### Worked example: the pressure at which TaNb2N3 (Immm) reaches a given lattice parameter b

Worked exercise: using MACE-MPA-0 in MACE 0.3.16, determine the pressure for which the lattice parameter b of TaNb2N3 (Immm) equals 4.394 Å to within 0.001 Å. Runs are available at 0, 2, 4 and 6 GPa only, so the answer must be sought among these settings.

The opening run is made at 0 GPa, and it returns 4.416 Å. It is known that pressure usually shortens the lattice parameters. With the present result too high, that points us towards 2 GPa, and the calculation there gives 4.409 Å. A straight line through the last two runs reaches the target at about 6.3 GPa. The nearest available setting is 6 GPa, which gives 4.395 Å. This meets the target of 4.394 Å within the tolerance, and the search ends after three runs.